## Adjusting pressure to reach a chosen band gap in GeBr4 (P2_1/c)

This search varies the pressure for GeBr4 (P2_1/c). The target band gap is 3.274 eV, within 0.009 eV. Each run is a calculation with r2SCAN+D3(BJ) in VASP 6.6.1. The available settings are 0, 1, 2 and 3 GPa. No other setting can be run.

Run 1 is at 0 GPa. It gives 3.377 eV.
The first run used a setting at one end of the range. Its value was too high. Only settings on one side remain. The next run uses 2 GPa. It gives 3.276 eV.
The target 3.274 eV is met within the tolerance. The search ends here.